Task for NaMgF3 (cubic perovskite): tune the pressure until the band gap hits 5.79 eV, within 0.03 eV. All runs use PBE in the unnamed code. The only settings we can calculate are -2, -1, 0, 3, 7, 15, 30, 50, 75 and 100 GPa.

We start at 0 GPa and get 5.92 eV. That is too high, and one run does not show which way to go. A second run at 15 GPa gives 6.69 eV. Drawing a straight line through the last two points puts the target near −2.5 GPa. At −2 GPa, the nearest option, we obtain 5.78 eV. The result falls within the tolerance, and the search ends.

Here are the runs from this entry, in the order they ran.

\begin{tabular}{lr}
\hline
pressure (GPa) & band gap (eV) \\
\hline
0 & 5.92 \\
15 & 6.69 \\
-2 & 5.78 \\
\hline
\end{tabular}